The target is an elastic constant C11 of 26.4 GPa, with a tolerance of 2.0 GPa, among 13 crystals that contain tellurium. Each candidate is calculated separately with PET-OMAD-S in UPET. The table lists the volume per atom for each candidate, as obtained in earlier calculations.

| candidate | structure | volume per atom (Å³) |
|---|---|---|
| Zn2Hg3Te3Se2 | R3m | 29.6 |
| MgCd5Te3Se3 | P3m1 | 30.9 |
| PbTe | rock salt | 33.4 |
| TlCuTe2 | I-42d | 30.8 |
| ZnHg3Te4 | P-4m2 | 32.9 |
| LiGaTe2 | R-3m | 23.8 |
| CdSnTeSe | P4/mmm | 26.6 |
| Lu3ZrTe4 | Pm-3m | 26.4 |
| ZnCd3TeSe3 | P3m1 | 28.1 |
| Mg2Zn2CdTe5 | I-4m2 | 31.3 |
| BeCd2TeSe2 | P3m1 | 26.0 |
| MgZnCd4Te4Se2 | P3m1 | 30.8 |
| PbTe | zinc blende | 46.6 |

Earlier results for crystals that contain tellurium show that those with a larger volume per atom mostly have a lower elastic constant C11. That guides the choice of the next candidate. The search begins with TlCuTe2, which gives 56.3 GPa. To bring the value down, the next candidate has a larger volume per atom: PbTe (rock salt) (33.4 Å³). The result is 114.9 GPa. The result for PbTe (rock salt) moved away from the target, against the rule of thumb, so the volume per atom is not all that matters here. The search goes on. To bring the value down, the next candidate has a larger volume per atom: PbTe (zinc blende) (46.6 Å³). The result is 26.7 GPa. That matches the target within the tolerance, so the search stops with this crystal.